## Selecting among crystals that contain gallium by band gap

Which of the 14 crystals that contain gallium has a band gap of 1.3 eV? A result within 0.1 eV is accepted, and the band gap is obtained for each candidate separately from WC calculations in FLEUR MaX-R8.1. Prior to these calculations, each crystal structure was relaxed with PBEsol. Below, each candidate is listed together with its known mean atomic mass.

| candidate | mean atomic mass (u) |
|---|---|
| Al2GaInSe6 (P-3m1) | 71 |
| ScAlGa2O6 (P4/mmm) | 31 |
| MgGaInO4 (Imma) | 39 |
| NaGaS2 (I4/mcm) | 39 |
| Ga2BP3 (I-4m2) | 41 |
| ScAlGaInO6 (R3) | 35 |
| Nb2GaCo3 (P6_3/mmc) | 72 |
| GaIn3O6 (R3) | 51 |
| Al2GaP3 (I-4m2) | 36 |
| GaAl3N4 (P-43m) | 26 |
| AlGa2Sb3 (Imm2) | 89 |
| Ga2HgSe4 (I-4) | 94 |
| YGa2InO6 (R3) | 44 |
| ScGaN2 (P3m1) | 36 |

The selection is guided by earlier results for crystals that contain gallium, in which a higher mean atomic mass mostly accompanies a smaller band gap.

The first candidate is Al2GaInSe6, and its band gap is found to be 0.0 eV. As the result is too low, YGa2InO6 is taken next, its mean atomic mass of 44 u being lower. The calculation gives 2.4 eV. A straight-line estimate gives a mean atomic mass of approximately 56 u for the target. Of the candidates left, GaIn3O6 lies nearest, at 51 u, and a value of 1.3 eV is found. The search is concluded here, as this crystal gives the required value.